Calculations with PBE in SIESTA are used to find a share of Al replaced by In for Al3GaO6 (Cm). At that setting, the band gap should equal 1.10 eV within 0.10 eV. Only the settings 0, 33.3, 66.7 and 100 % can be computed. Values between them are not available.

A first calculation at 100 % yields 0.85 eV. The value from the first run is too low. That run used the outermost setting, so nothing lies further in that direction. We therefore turn to 33.3 %, and obtain 2.12 eV. The results at 33.3 % and 100 % bracket the target. We choose 66.7 %, which lies between them. The value is 1.16 eV. This lies within the tolerance of the target, so the search ends.